## Choosing the biaxial strain in the (010) plane that gives Hf2SiSnO8 (Cmm2) a wanted band gap

The task is to find the biaxial strain in the (010) plane that gives Hf2SiSnO8 (Cmm2) a band gap of 2.516 eV. The result may differ from the target by 0.020 eV. Each run uses PBE in GPAW 26.7.0. Runs can be carried out at -1.5, -0.75, 0, +0.75 and +1.5 % and at no other settings.

A first calculation at 0 % yields 2.765 eV.

The result is above the target. A single run gives no direction. So a second run follows at +1.5 %, and it gives 2.519 eV.

The result falls inside the tolerance. The search is complete.